### The strain along [0001] under uniaxial stress at which ZrHfPb2O6 (R3m) reaches a target volume per atom

To find the strain along [0001] under uniaxial stress giving ZrHfPb2O6 (R3m) a volume per atom of 14.598 Å³ (tolerance 0.009 Å³), a series of r2SCAN calculations was carried out in GPAW. Results can only be obtained for -0.8, 0, +0.8 and +1.6 %.

The first run, at 0 %, gives 14.535 Å³. At this stage the result is too low. It is known that stretching a crystal usually gives it more volume, so the search moved to +1.6 %, which gave 14.660 Å³.

On a linear estimate from the two latest runs, the target lies near +0.81 %. The nearest setting is +0.8 %, giving 14.597 Å³. The result is within the tolerance, and no further runs are needed.